The task was to find the biaxial strain in the (001) plane at which the density of Sc5PN4 (I4/m) reached 4.01 g/cm³, within 0.01 g/cm³. This was answered with calculations using PET-MAD-S 1.6 in UPET. Only the settings 0, +0.75, +1.5 and +2.25 % were accessible to the calculations.

The first run, at 0 %, gave 4.06 g/cm³.

So far the value had been too high. It is established that stretching a crystal usually lowers its density, so +0.75 % was chosen for the next run, and it gave 4.01 g/cm³.

With this result inside the tolerance, the search was complete after two runs.